Screening films with (100) faces for a target maximum atomic spin moment

Using LDA in VASP, candidates from 11 films with (100) faces are calculated one after another to find a maximum atomic spin moment of 0.402 μB, within 0.050 μB. For each candidate, the mean nearest-neighbour distance is already known from earlier calculations:

\begin{tabular}{lrrr}
\hline
candidate & crystal structure & film & mean nearest-neighbour distance (Å) \\
\hline
Ni5Pd2(100) & C2/m & 4.2 Å & 2.37 \\
Cr3Fe2(100) & C2/m & 11.4 Å & 2.26 \\
MoSnO4(100) & Cmmm & 6.6 Å & 1.97 \\
SmGa2Pd2(100) & I4/mmm & 4.1 Å & 2.56 \\
FeCoNi(100) & C2/m & 5.9 Å & 2.39 \\
Ce2SiGe(100) & Pmn2\_1 & 3.9 Å & 2.68 \\
Ni2Pt(100) & I4/mmm & 5.3 Å & 2.38 \\
CoRh(100) & Pmmn & 6.5 Å & 2.42 \\
Fe2CoNi2Rh(100) & – & 12 Å, Rh at the surface & 2.40 \\
Co3Pd4(100) & C2/m & 10.5 Å & 2.49 \\
PrClO(100) & P4/nmm & 3.9 Å & 2.42 \\
\hline
\end{tabular}

Guiding the choice is a trend seen in earlier results for films with (100) faces, where a larger mean nearest-neighbour distance mostly goes with a larger maximum atomic spin moment.

The search opens with SmGa2Pd2(100), which gives 5.552 μB. Too high. Next comes MoSnO4(100), whose mean nearest-neighbour distance is smaller, at 1.97 Å, and its result is 0.409 μB. That value lies close enough to 0.402 μB, and this crystal ends the search after two runs.